I searched for the pressure that gives GeO2 (rutile) a density of 6.195 g/cm³, accepting a deviation of 0.010 g/cm³. All runs used rigid-ion Morse with LAMMPS. The available settings are limited to 0, 3, 6, 9 and 12 GPa, so the answer has to be taken from among these.

At 0 GPa, the calculation gives 6.159 g/cm³.

Because pressure raises the density, and the current value is too low, the appropriate next step is 3 GPa. The run there gives 6.223 g/cm³.

This concludes the search without success. The results for 0 GPa and 3 GPa lie on either side of the target of 6.195 g/cm³, and no setting exists between them, but both miss the tolerance. Closest is 3 GPa, which gives 6.223 g/cm³. Linear interpolation puts the target at approximately 1.7 GPa.